Screening crystals of space group Cm that contain sulfur by band gap

Here the target is a band gap of 1.11 eV, within 0.10 eV. There are 17 crystals of space group Cm that contain sulfur to choose from. We work through them one at a time with PBEsol in GPAW. The geometries come from an earlier relaxation with r2SCAN.

The table below gives the known mean atomic mass of each candidate.

```
candidate    mean atomic mass (u)
K2Na2H4SeS3                  25.3
Mg5Zn3Se4S4                  47.6
ZnHgS2                       82.5
NaLi2TaSe3S                  60.8
Zn3CdTeSe2S                  78.3
MnCdS2                       57.9
Cd4TeSeS2                    90.0
CuAgGeS3                     56.7
Cd6Se5S                      91.8
MgAu2SiSe3S                  89.4
ZnCd3TeSe2S                  90.0
Mg5PbTeSe4S                  67.0
Zn3CdTeSeS2                  72.4
ZnCu2SiSeS3                  49.5
Cd7Te5SeS                   109.7
MgPb4Se2S3                  110.7
Hg7Te5SeS                   153.8
```

For crystals of space group Cm that contain sulfur, earlier results link mean atomic mass and band gap. Where the mean atomic mass is higher, the band gap is mostly smaller. That steers the search. First up is ZnHgS2, with a result of 0.44 eV. A lower mean atomic mass should bring the value up. So we try MnCdS2, at 57.9 u. The result is 1.08 eV. That matches 1.11 eV. The search ends after two runs.